Among crystals of three elements, one crystal with the wanted shear modulus

The task is to find, among 15 crystals of three elements, one whose shear modulus equals 110 GPa to within 3 GPa. Candidates are calculated one after another with MACE-MPA-0, using MACE.

Each candidate's volume per atom is known from earlier work of this kind and is shown in the following table.

```json
[
  {"candidate": "TiMoN", "structure": "I4_1md", "volume per atom (Å³)": 12.2},
  {"candidate": "Al2CuB6", "structure": "C2/m", "volume per atom (Å³)": 8.3},
  {"candidate": "Si4GeC", "structure": "P3m1", "volume per atom (Å³)": 17.4},
  {"candidate": "Ta2NbP3", "structure": "Pmc2_1", "volume per atom (Å³)": 16.0},
  {"candidate": "ThCo2As2", "structure": "P4/nmm", "volume per atom (Å³)": 16.4},
  {"candidate": "HfMnSi", "structure": "Cmcm", "volume per atom (Å³)": 15.1},
  {"candidate": "FeNi2B3", "structure": "C2/m", "volume per atom (Å³)": 7.9},
  {"candidate": "Co5Si3Ge2", "structure": "P2/m", "volume per atom (Å³)": 11.1},
  {"candidate": "Cd4S3O", "structure": "Pm-3m", "volume per atom (Å³)": 19.0},
  {"candidate": "HfCrN2", "structure": "P-3m1", "volume per atom (Å³)": 10.7},
  {"candidate": "MgScAu6", "structure": "P-6m2", "volume per atom (Å³)": 18.2},
  {"candidate": "NiPtSi", "structure": "P3m1", "volume per atom (Å³)": 13.8},
  {"candidate": "Ge7Se5S2", "structure": "R-3m", "volume per atom (Å³)": 22.0},
  {"candidate": "CoNi2Pd3", "structure": "Amm2", "volume per atom (Å³)": 13.4},
  {"candidate": "Li2SnO3", "structure": "Cmc2_1", "volume per atom (Å³)": 12.4}
]
```

Previous results for crystals of three elements reveal that the volume per atom and the shear modulus tend to move in opposite directions, those with a larger volume per atom mostly having a lower shear modulus. This helps to narrow the search.

The first calculation, for CoNi2Pd3, yields 58 GPa. The result falls short of the target, and the search turns to a smaller volume per atom. The choice is FeNi2B3, at 7.9 Å³, which yields 110 GPa. This crystal is therefore the one sought, and the search ends here.